Here the question is which of 8 crystals of three elements has an elastic constant C12 of 58.6 GPa, within 1.0 GPa. To answer it, I calculate the elastic constant C12 with PBE+D3(BJ) in VASP 6.6.1, one crystal at a time.

The table shows the volume per atom of the candidates, taken from earlier calculations.

| candidate | volume per atom (Å³) |
|---|---|
| WSnS4 (P-3m1) | 19.55 |
| Be2SbI (P3m1) | 24.07 |
| HfCdBr6 (R3) | 31.09 |
| ZrTeSe (P3m1) | 26.46 |
| ZrPtS4 (P3m1) | 20.36 |
| ScInSe3 (P3m1) | 26.21 |
| Be2AsI (P3m1) | 21.05 |
| Ag4I3Cl (P3m1) | 29.34 |

For crystals of three elements, earlier results suggest that the elastic constant C12 is mostly lower where the volume per atom is larger. I let this guide the search. I start with ScInSe3, whose elastic constant C12 comes out as 28.6 GPa. Too low, so the next candidate should have a smaller volume per atom. I pick WSnS4, with 19.55 Å³, which gives 58.6 GPa. With this crystal I have found the one with 58.6 GPa, after two runs in all.